The hunt through crystals of space group I4/mmm for a given Fermi velocity

Among 10 crystals of space group I4/mmm, we look for one whose Fermi velocity is 3.346 ×10⁵ m/s, give or take 0.200 ×10⁵ m/s, using rSCAN in VASP to calculate one candidate after another. The structures themselves come from an earlier relaxation with PBEsol. What is known in advance is the mean atomic mass of each candidate, given in the following table.

<table>
<tr><th>candidate</th><th>mean atomic mass (u)</th></tr>
<tr><td>HfPd2</td><td>130.4</td></tr>
<tr><td>Mn3Ga</td><td>58.6</td></tr>
<tr><td>Mn3Sn</td><td>70.9</td></tr>
<tr><td>ScAg2</td><td>86.9</td></tr>
<tr><td>ZrPd2</td><td>101.4</td></tr>
<tr><td>CrCo2</td><td>56.6</td></tr>
<tr><td>LuAg2</td><td>130.2</td></tr>
<tr><td>BePd2</td><td>74.0</td></tr>
<tr><td>YAg2</td><td>101.5</td></tr>
<tr><td>VNi3</td><td>56.8</td></tr>
</table>

A pattern from earlier results for crystals of space group I4/mmm helps here: those whose mean atomic mass is higher mostly have a Fermi velocity that is higher.

The first candidate is ScAg2, with a Fermi velocity of 5.478 ×10⁵ m/s. The result lies above the target. We move to a crystal with a lower mean atomic mass, VNi3 (56.8 u), and get 2.917 ×10⁵ m/s. The last two results, taken along a straight line, suggest a mean atomic mass of about 61.8 u. Among the remaining candidates, Mn3Ga with 58.6 u lies closest. Its result is 3.515 ×10⁵ m/s. That is close enough to the target to end the search, after three runs, with this crystal.